The search covers 10 crystals that contain cadmium, looking for a volume per atom of 35.69 Å³ within 0.90 Å³, and each candidate is calculated individually with PBE in VASP. The table below gives the mean atomic mass of each candidate, which is already available.

```
candidate	structure	mean atomic mass (u)
Cd3SO2	P3m1	66.9
Be2Cd	P6/mmm	43.5
CdTe	zinc blende	120.0
Cd2As	cubic Laves	99.9
MgCdF4	P-6m2	35.5
GaCd	zinc blende	91.1
MgCd3Te4	P-43m	109.0
MgCd3Se2	P-3m1	86.6
CdHg3Se4	P-4m2	128.8
Cd3Se2S	P3m1	87.9
```

Among crystals that contain cadmium, earlier results indicate that a higher mean atomic mass usually goes with a larger volume per atom. That trend is used to guide the search.

The first candidate is GaCd, and its volume per atom comes out at 30.66 Å³.

The value falls short, so the next choice is MgCd3Te4, whose mean atomic mass of 109.0 u is higher. Its result is 35.83 Å³.

This is the crystal we were looking for, so the search stops here.